### Biaxial strain in the (001) plane as a means of setting the volume per atom of Y3TaO7 (Cmcm)

The aim is to find, by calculation with PET-OMat-S in UPET, the biaxial strain in the (001) plane for which the volume per atom of Y3TaO7 (Cmcm) equals 13.59 Å³ within 0.04 Å³. Calculations are available at -2, -1, 0, +1 and +2 % and at no other settings.

We begin at 0 %, where the calculation yields 13.42 Å³.

The value so far is too low. Since stretching a crystal usually gives it more volume, the next setting is +2 %, which gives 13.79 Å³.

A straight line through the last two runs reaches the target at about +0.9 %. The nearest available setting is +1 %, which gives 13.61 Å³.

Since this falls within the tolerance, the search is complete.